Which of 10 crystals that contain copper has a Debye temperature of 317.5 K, within 5.0 K? We calculate the Debye temperature candidate by candidate with EAM in LAMMPS 22 Jul 2025.

Earlier calculations give the volume per atom for every candidate, as the following table shows.

<table>
<tr><th>candidate</th><th>structure</th><th>volume per atom (Å³)</th></tr>
<tr><td>AlCu2Ag</td><td>R3m</td><td>14.61</td></tr>
<tr><td>CoCu</td><td>P4/nmm</td><td>11.51</td></tr>
<tr><td>AlNiCu3</td><td>R3m</td><td>12.58</td></tr>
<tr><td>Co4NiCu5Pt2</td><td>Pmm2</td><td>11.66</td></tr>
<tr><td>Al2Ni2Cu3Ag3</td><td>Pm</td><td>14.51</td></tr>
<tr><td>AlCuPt2</td><td>I-4m2</td><td>13.97</td></tr>
<tr><td>CoCuAg</td><td>Imm2</td><td>13.68</td></tr>
<tr><td>NiCu2Pt</td><td>R-3m</td><td>12.10</td></tr>
<tr><td>CoCuAu2Pd2</td><td>Pm</td><td>14.56</td></tr>
<tr><td>CoNiCu2</td><td>Pmmm</td><td>11.38</td></tr>
</table>

Among crystals that contain copper, a larger volume per atom has mostly gone together with a lower Debye temperature in earlier results, and the search makes use of this.

Candidate one is CoCuAu2Pd2, which yields 244.2 K. To raise the result, we pick AlNiCu3, whose volume per atom is smaller at 12.58 Å³. The calculation gives 287.2 K. This is too low, so we take a crystal with a smaller volume per atom next: Co4NiCu5Pt2, whose volume per atom is 11.66 Å³. It gives 318.9 K. The target is met by Co4NiCu5Pt2, with 318.9 K. In total we use three runs.